## Selecting a crystal by elastic constant C33 from a set of crystals that contain potassium

We want to find, among 16 crystals that contain potassium, a crystal with an elastic constant C33 of 59.8 GPa, allowing 10.0 GPa either way. The elastic constant C33 is calculated one candidate after another with PET-OMat-S in UPET.

From earlier calculations we have the volume per atom for each candidate. These values are shown below.

| candidate | structure | volume per atom (Å³) |
|---|---|---|
| KSbSO2 | P4mm | 19.5 |
| KCuWN2 | P-4m2 | 17.0 |
| KMnRuAs2 | I-4m2 | 21.6 |
| K4ZnSeC | R3m | 32.4 |
| KAgCl2 | P-3m1 | 26.6 |
| K3Li3Bi2 | P-6m2 | 35.1 |
| Cs2KLiCl4 | P4mm | 36.5 |
| KMnIrAs2 | I-4m2 | 21.6 |
| K3BaSe2Cl | P4/mmm | 40.3 |
| KYCr2O6 | P4/mmm | 11.3 |
| KHfAsCl2 | P-6m2 | 30.6 |
| K2HfMoO6 | P4/mmm | 13.4 |
| K2ZrWO6 | P4/mmm | 13.8 |
| KLaSn2Se6 | P4/mmm | 30.0 |
| K5AgSe3 | P-62m | 37.8 |
| KVS2 | R3m | 20.9 |

For crystals that contain potassium, earlier results indicate that volume per atom and elastic constant C33 mostly run against each other. A larger volume per atom tends to mean a smaller value of elastic constant C33, and we let this steer the search. The first candidate is KLaSn2Se6, and its elastic constant C33 comes out as 75.1 GPa. The value lies above the target, so the next candidate should have a larger volume per atom. We take KHfAsCl2, with 30.6 Å³, and obtain 58.9 GPa. This crystal is therefore the one we were looking for.